The task: find the share of S replaced by Se at which SnS2 (Fd-3m) has a Debye temperature of 222 K, to within 5 K. We compute with PBE in the unnamed code. Runs are possible at 0, 25, 50, 87.5 and 100 %, and at no other setting.

The search begins at 50 %, which gives 235 K. The value is too high. A single run cannot show the direction, so a second run at 25 % follows and gives 255 K. We reverse direction and run at 87.5 %, which gives 210 K. We find no setting that satisfies the tolerance. The target 222 K falls between the results of the adjacent settings 50 % and 87.5 %. The nearer one is 87.5 %, at 210 K, and a straight line through both results crosses the target at about 70 %.